I am looking for the biaxial strain in the (010) plane at which the density of HfTi5N6 (C2/m) comes to 6.990 g/cm³ (within 0.010 g/cm³), using PET-MAD-S 1.6 in UPET 0.3.1. I have set up calculations at -0.8, 0, +0.8 and +1.6 % only. Settings between these values are not possible.

My first calculation was at −0.8 %. The result is 7.064 g/cm³.
The value so far was too high. Since stretching a crystal usually lowers its density, I moved to 0 %, on the side this points to, and obtained 6.992 g/cm³.
This is within the tolerance, so I stopped the search after two runs.